# Target in-plane stress for ZrHfMo4N6 (R3): a search over the biaxial strain in the (0001) plane

This section describes how I searched for the biaxial strain in the (0001) plane at which the in-plane stress of ZrHfMo4N6 (R3) equals 6.353 GPa within 0.700 GPa, with calculations at the PET-OMat-S level in UPET 0.3.1. Only -1.6, -0.8, +0.8 and +1.6 % can be used as settings.

The first run, at +0.8 %, gives 3.400 GPa. At this point the result was too low. It is known that more stretching needs more tensile stress, so the next run used +1.6 % and gave 6.543 GPa. This falls within the tolerance, which ends the search after two runs.